Selection by minimum direct gap within a set of sheets that contain yttrium

The goal is to find, among 10 sheets that contain yttrium, a crystal with a minimum direct gap of 1.36 eV. A deviation of 0.10 eV is accepted. The minimum direct gap of each candidate is computed separately with PBE+D3(BJ) in GPAW 26.7.0.

The table below gives the mean nearest-neighbour distance of each candidate, taken from earlier calculations.

| candidate | form | mean nearest-neighbour distance (Å) |
|---|---|---|
| YCl3 | single layer | 2.6399 |
| YBiSe2S | single layer | 2.7864 |
| YSbI6 | 2 layers | 3.0209 |
| YIO | single layer | 2.6114 |
| Y2Se3 | single layer | 2.7915 |
| Y2Te2Se | turned 180°, Te over Y | 2.9595 |
| YBi2SbS6 | single layer | 2.6709 |
| YBiTe3 | 2 layers | 3.0351 |
| YScCl6 | single layer | 2.5139 |
| YBr3 | 3 layers | 2.7938 |

Earlier results indicate a rule for sheets that contain yttrium. Those with a larger mean nearest-neighbour distance mostly show a smaller minimum direct gap. The search relies on this rule. The search begins with Y2Se3, which gives a minimum direct gap of 2.49 eV. This is too high. A crystal with a larger mean nearest-neighbour distance is next: Y2Te2Se, with 2.9595 Å. It gives 1.32 eV. Y2Te2Se gives 1.32 eV, which meets the target. Two runs were made in all.